# Selecting among crystals that contain indium by Young's modulus

The question to be answered is which of 9 crystals that contain indium has a Young's modulus of 41.17 GPa, within 9.00 GPa. The Young's modulus is calculated for one candidate at a time with SevenNet-0 in SevenNet 0.13.0.

For each candidate, the volume per atom has been calculated previously. These values are collected in the table.

```
candidate      structure  volume per atom (Å³)
InNiCuPd            Pmmm                 14.56
In2BiAs            P-4m2                 34.69
Sc6AlInN8           C2/m                 11.31
Al2InB3N6           P3m1                  8.97
Sc3InO6               Pm                 12.90
Sc4GaInBi2N8        Cmmm                 12.81
ZrTiInN            P-6m2                 16.06
Sc5InN6             C2/m                 11.70
Al3In3Sb2As3P       P31m                 28.03
```

Earlier results for crystals that contain indium show a tendency for a larger volume per atom to go with a lower Young's modulus, and this tendency guides the search.

The search is begun with Al2InB3N6, for which 205.08 GPa is obtained. Since the result exceeds the target, the next candidate should have a larger volume per atom. Al3In3Sb2As3P is chosen (28.03 Å³), and 51.75 GPa is obtained. The value lies above the target. A candidate with a larger volume per atom is therefore needed, and In2BiAs, with 34.69 Å³, is calculated, giving 25.81 GPa. On the basis of the results obtained and the rule used to guide the search, the required crystal is expected to have a volume per atom between 28.03 Å³ and 34.69 Å³. None of the candidates not yet calculated falls within this interval. The closest value found is that of Al3In3Sb2As3P, 51.75 GPa, and the search is therefore ended after three runs.